**Exercise: screening point defects in crystals that contain iodine for a target maximum gap near the Fermi level**

Our target is a maximum gap near the Fermi level of 2.483 eV, with a tolerance of 0.080 eV. The candidates are 9 point defects in crystals that contain iodine. We compute their maximum gaps near the Fermi level one by one with r2SCAN+rVV10 in the unnamed code. Earlier calculations provide one number per candidate, the change in volume per atom. The table shows them.

| candidate | crystal structure | defect | change in volume (%) |
|---|---|---|---|
| PbI2 | P3m1 | S-doped, cell of 36 atoms | −1.854 |
| SnPb2I6 | P-3m1 | Te-doped, cell of 36 atoms | −1.137 |
| Ga2SnI6 | R3 | Bi-doped, cell of 36 atoms | −0.038 |
| Ge3I5Br | P3m1 | 16.7% In | 0.928 |
| AgBiAsI | R3m | 14.3% S | −1.059 |
| TlI | Cmcm | Br-doped, cell of 24 atoms | −1.138 |
| SbI3 | R-3 | Pb-doped, −0.5% biaxial strain in the (0001) plane, cell of 32 atoms | 0.048 |
| ZnAg2I4 | Pmn2_1 | Bi-doped, cell of 28 atoms | 1.613 |
| NiIClO8 | R3 | N-doped, cell of 33 atoms | 0.331 |

Earlier results for point defects in crystals that contain iodine show a trend. Those with a larger change in volume per atom mostly have a smaller maximum gap near the Fermi level. We use this to guide the choice.

The search begins with Bi-doped ZnAg2I4, which gives 0.880 eV. That value is too low. A smaller change in volume per atom should help, so we try Bi-doped Ga2SnI6 (−0.038 %). The result is 1.813 eV. We draw a straight line through the last two results. It reaches the target near a change in volume per atom of −1.224 %. The closest candidate left is Br-doped TlI (−1.138 %), which gives 2.451 eV. This is within the tolerance. So this crystal is the one we were looking for.